## Search among crystals of space group P-6m2 for a crystal with the wanted minimum direct gap

Aim: find among 11 crystals of space group P-6m2 one whose minimum direct gap is 0.33 eV, within 0.07 eV. Candidates are run one by one with LDA in VASP.

From earlier work, the formation energy of each candidate is as follows.

```
candidate,formation energy (eV/atom)
RbZnCO3F,-1.8932
BaCaH4,-0.5719
Lu2YGaO6,-3.4247
MoTeSe,-0.4823
MoSeS,-0.8991
B4PN3,-0.4141
WSeS,-0.7982
NaZnCO3F,-1.9460
GaTlS2,-0.4168
KZnCO3F,-1.9537
Al2CO,-1.3994
```

Earlier results for crystals of space group P-6m2 show that those with a higher formation energy mostly have a smaller minimum direct gap, which guides the choice here. A first run on Lu2YGaO6 returns a minimum direct gap of 3.18 eV. As the result is above the target, the next candidate should have a higher formation energy. B4PN3, at -0.4141 eV/atom, comes out at 0.35 eV. This crystal meets the target of 0.33 eV, so no further candidates need checking.